Which of the crystals of space group Fm-3m has the wanted maximum zone-centre phonon frequency without LO shift

Goal: find, among 13 crystals of space group Fm-3m, a crystal whose maximum zone-centre phonon frequency without LO shift is 665.6 cm⁻¹ within 30.0 cm⁻¹. Calculations use PBEsol in VASP 6.6.1, one candidate at a time.

Candidates and their known mean atomic mass:

| candidate | mean atomic mass (u) |
|---|---|
| K3Bi | 81.6 |
| Ba2VInO6 | 53.6 |
| Zn2Ni6C | 55.0 |
| Cs2NaYCl6 | 59.0 |
| Ba2CaMoO6 | 50.7 |
| K2LuCuI6 | 107.8 |
| CdAu3 | 175.8 |
| NaScTi2O6 | 26.0 |
| Ba2TaRuO6 | 65.3 |
| Ba2CaWO6 | 59.5 |
| Rb2NbSbO6 | 48.2 |
| Ba2ZnWS6 | 71.6 |
| Ba2InSbO6 | 60.7 |

Previous data on crystals of space group Fm-3m link a higher mean atomic mass to a lower maximum zone-centre phonon frequency without LO shift in most cases, and that steers which candidate comes next.

First candidate: Rb2NbSbO6, with a maximum zone-centre phonon frequency without LO shift of 797.8 cm⁻¹.

Above target, so the next pick is Ba2TaRuO6, whose mean atomic mass, 65.3 u, is higher. Result: 788.4 cm⁻¹.

Too high. Next is K3Bi, which has a higher mean atomic mass (81.6 u), giving 112.0 cm⁻¹.

The linear estimate from the last two results is a mean atomic mass of about 68.3 u. Of the crystals left, Ba2ZnWS6, at 71.6 u, is nearest, and it gives 447.6 cm⁻¹.

Search closed without a result. The target was 665.6 cm⁻¹, and from the completed runs and the search rule the mean atomic mass needed falls between 65.3 u and 71.6 u. For the candidates still untried, every mean atomic mass lies outside that range. Ba2TaRuO6's result of 788.4 cm⁻¹ came closest.